Worked example: searching crystals of space group R3m for a given effective electron mass

The task is to find, among 10 crystals of space group R3m, a crystal whose effective electron mass is 0.635 mₑ within 0.020 mₑ. Each candidate is computed in turn with r2SCAN+D3(BJ) in GPAW. These values were computed on structures relaxed beforehand with PBE+D3(BJ).

The band gap of each candidate is known from earlier calculations and is listed in the table below.

```
candidate,band gap (eV)
AlInPCl,0.7
LiBiNF,1.7
HgPbTe2,0.4
HgPbSe2,0.7
BiSbTeSe2,0.6
LiAsNF,1.8
HgPbS2,0.7
GaS,1.8
AlAgPCl,0.4
ZnSiN2,1.1
```

Earlier results for crystals of space group R3m show that those with a larger band gap mostly have a larger effective electron mass. This guides the choice of the next candidate.

1. To start, we take HgPbSe2, which gives 0.614 mₑ.
2. Too low, then. Next is ZnSiN2, whose band gap of 1.1 eV is larger, and it yields 0.254 mₑ.
3. The value for ZnSiN2 went the wrong way, which shows that band gap alone does not decide the outcome. We go on. To bring the value up, the next candidate has a larger band gap: LiAsNF (1.8 eV). It returns 0.629 mₑ.

That result matches the target of 0.635 mₑ, and the search stops after three runs.